Films that contain beryllium: selection by minimum direct gap

The 9 films that contain beryllium considered here are calculated one at a time with PBEsol in Quantum ESPRESSO 7.5, until one gives a minimum direct gap of 1.592 eV within 0.060 eV. For each candidate, the mean nearest-neighbour distance has already been calculated. The values are as follows.

```
candidate          crystal structure   film  mean nearest-neighbour distance (Å)
BeO(001)                    P4_2/mnm  8.1 Å                               1.5784
BeCdSeS(11-20)                   R3m  5.8 Å                               2.1796
BeTe(110)                zinc blende  7.9 Å                               2.3848
ZnBe3Se2S2(11-20)                R3m  9.0 Å                               2.1334
ZnBeO2(110)                    I-42d  7.5 Å                               1.6771
Be2Cd3TeS4(100)                I-4m2  7.7 Å                               2.2737
Zn3BeSeS3(11-20)                 R3m  7.5 Å                               2.2052
ZnBeHgTe3(010)                    Cm  8.5 Å                               2.4980
Zn2BeS3(11-20)                  P3m1  7.3 Å                               2.1587
```

For films that contain beryllium, earlier calculations indicate that the minimum direct gap is mostly smaller where the mean nearest-neighbour distance is larger. The selection of candidates follows this trend.

1. The first calculation, for BeCdSeS(11-20), yields 2.243 eV.
2. The value lies above the target, so BeTe(110), whose mean nearest-neighbour distance of 2.3848 Å is larger, is calculated next, giving 2.234 eV.
3. With the result above the target, ZnBeHgTe3(010) follows, having a mean nearest-neighbour distance of 2.4980 Å, which is larger. Its result is 1.565 eV.

That result is within the tolerance, and this crystal is therefore the one sought.